## The biaxial strain in the (001) plane at which SnSiO4 (Pc) reaches a target minimum direct gap

At which biaxial strain in the (001) plane does the minimum direct gap of SnSiO4 (Pc) come to 3.38 eV, within 0.01 eV? I answered this with calculations using r2SCAN in VASP. Only -2, -1, 0, +1 and +2 % can be used as settings.

Starting at 0 %, I obtain 3.31 eV. The first result lies below the target. To find out which way to go, I made a second run at +1 % and obtained 3.24 eV. A straight line through the last two runs reaches the target at about -1.0 %. The nearest available setting is -1 %, which gives 3.38 eV. This falls within the tolerance, which ends the search after three runs.

I summarize every run from this section in the following table, in the order in which it was made.

```
strain (%)	minimum direct gap (eV)
0	3.31
1	3.24
-1	3.38
```